Adjustment of the mean nearest-neighbour distance of Ba3Al2Si2 (Immm) by biaxial strain in the (001) plane

The following runs, performed with r2SCAN in VASP, seek the biaxial strain in the (001) plane that brings the mean nearest-neighbour distance of Ba3Al2Si2 (Immm) to 2.9600 Å, with a tolerance of 0.0020 Å. Calculations are available only at the following settings: -1, -0.5, 0, +0.5 and +1 %.

Starting at 0 %, the value obtained is 2.9705 Å. So far the result is too high. It is known that stretching a crystal usually moves its atoms apart. The search therefore moves to -0.5 %, which yields 2.9602 Å. This value meets the target of 2.9600 Å within the tolerance, which concludes the search.